Finding the right strain along [0001] under uniaxial stress for a chosen electronic permittivity in GeC (P6_3mc)

The task is to find the strain along [0001] under uniaxial stress at which GeC (P6_3mc) has an electronic permittivity of 7.89, within 0.01, using PBEsol calculations in Quantum ESPRESSO. Here the choice is restricted: a run can be set up at -4.5, -3, -1.5 and 0 %, but nowhere else.

Starting at -4.5 %, the calculation gives 7.86. With the first run at a limit of the range and its value too low, the remaining candidates all lie on one side. Trying -3 % next gives 7.89. That is within the tolerance, so the search ends after two runs.